Pressure required for a given mean nearest-neighbour distance of Ag2O (Pn-3m)

The target is a mean nearest-neighbour distance of 2.0358 Å ± 0.0040 Å for Ag2O (Pn-3m). The pressure is varied, and each setting is evaluated with SevenNet-0 in SevenNet. Calculations are available only at 0, 3, 6 and 12 GPa.

The search was started at 0 GPa, where a value of 2.0948 Å was obtained.

It is known that pressure usually brings the atoms closer together. Because the current value is too high, 6 GPa was chosen next, and it yielded 2.0386 Å.

This lies within the tolerance, and the search was completed.